Calculations with PET-OMAD-S in UPET are used to identify which of 8 crystals of space group P-3m1 has a lattice thermal conductivity at 300 K of 4.3 W/(m K), to within 0.6 W/(m K). They are done one candidate at a time. Each candidate's mean atomic mass is available beforehand and is shown in the table.

```json
[
  {"candidate": "Sr2CaS3", "mean atomic mass (u)": 52},
  {"candidate": "CaBe2P2", "mean atomic mass (u)": 24},
  {"candidate": "SrMg2Sb2", "mean atomic mass (u)": 76},
  {"candidate": "SrMg2As2", "mean atomic mass (u)": 57},
  {"candidate": "Sc2AlN3", "mean atomic mass (u)": 26},
  {"candidate": "Cs2PtC2", "mean atomic mass (u)": 97},
  {"candidate": "Sc2GaN3", "mean atomic mass (u)": 34},
  {"candidate": "Hf2SN2", "mean atomic mass (u)": 83}
]
```

For crystals of space group P-3m1, earlier results indicate that a higher mean atomic mass mostly goes with a lower lattice thermal conductivity at 300 K, and the choice of candidates is guided by this.

For SrMg2Sb2, taken first, the result is 5.6 W/(m K). This is too high, so a crystal with a higher mean atomic mass is chosen next: Hf2SN2, with a mean atomic mass of 83 u. It gives 14.0 W/(m K). Against expectation, the result for Hf2SN2 is further from the target than before. Other factors besides the mean atomic mass must play a role. We continue. Since the value lies above the target, Cs2PtC2 follows, with its higher mean atomic mass of 97 u. It yields 4.3 W/(m K). With this value the target of 4.3 W/(m K) is met within the tolerance, and this crystal is taken as the one sought.